Let's find which of 13 point defects in crystals that contain zirconium reaches a gap between filled and empty levels of 2.8 eV, within 0.1 eV. The gap between filled and empty levels of each candidate comes from PBEsol in Quantum ESPRESSO 7.5, one at a time.

Earlier calculations give us the change in volume per atom for each candidate. They are collected here:

```
candidate   crystal structure                      defect  change in volume (%)
ZrHfO4                   Cmmm  Ti-doped, cell of 24 atoms                -2.405
BaZrO3       cubic perovskite  Sr-doped, cell of 40 atoms                -0.483
Li2ZrWO6                   R3   V-doped, cell of 40 atoms                -0.756
SrZrO3                   Pnma  Pb-doped, cell of 40 atoms                 0.219
ZrO2                 P4_2/nmc  Ti-doped, cell of 24 atoms                -1.730
ZrGeO4                 I4_1/a                      10% Si                -0.569
ZrTiPb2O6                P4mm  Cu-doped, cell of 30 atoms                 0.383
Sr2ZrTiO6                I4/m   N-doped, cell of 40 atoms                 0.528
Ba2ZrHfO6               Fm-3m  Sr-doped, cell of 40 atoms                -0.496
ZrSiGeSnO8                 Pm                     6.25% N                 0.988
ZrHfSi2O8               I-4m2                      25% Ga                 2.867
ZrHfSi2S2                P4mm  Sn-doped, cell of 24 atoms                 2.465
ZrTi2Pb3O9                 Pm  In-doped, cell of 30 atoms                 3.759
```

So for point defects in crystals that contain zirconium, the earlier results suggest a rule: when the change in volume per atom is larger, the gap between filled and empty levels is mostly smaller. We use that to pick candidates. First we calculate N-doped Sr2ZrTiO6. The result is 0.0 eV. The result is below the target, so we pick a crystal with a smaller change in volume per atom, namely Ti-doped ZrHfO4 at -2.405 %, and get 2.8 eV. This is close enough to the target of 2.8 eV, so the search can stop with this crystal.